Tuning the volume per atom of MoC (WC type) through the strain along [11-20] under uniaxial stress

The aim of this part of the work was to locate the strain along [11-20] under uniaxial stress for which the volume per atom of MoC (WC type) equals 10.200 Å³ within a tolerance of 0.008 Å³. The calculations were carried out with PBEsol in the unnamed code. Since runs are possible only at -1.5, -0.75, 0, +0.75 and +1.5 %, the answer is restricted to these values.

At 0 %, the initial run gives 10.158 Å³.
It is known that stretching a crystal usually gives it more volume. As the current result was too low, this pointed to +0.75 % as the next setting, and the run there gave 10.200 Å³.
This value lies within the tolerance, so the search was complete after two runs.